**On the choice of biaxial strain in the (100) plane that gives W3MoSe4S4 (Cm) a desired band gap**

This section follows a search for the biaxial strain in the (100) plane that gives W3MoSe4S4 (Cm) a band gap of 0.795 eV, within 0.004 eV, the band gap being calculated with PBE+D3(BJ) in GPAW. The search is confined to the settings -1.6, -0.8, 0, +0.8 and +1.6 %, since these are the only ones at which a run can be made.

Starting at 0 %, one obtains 0.814 eV. As the result is too high and one run is not enough to tell the direction, we try +0.8 % next, which gives 0.795 eV. The result falls within the tolerance of the target, and the search is complete after two runs.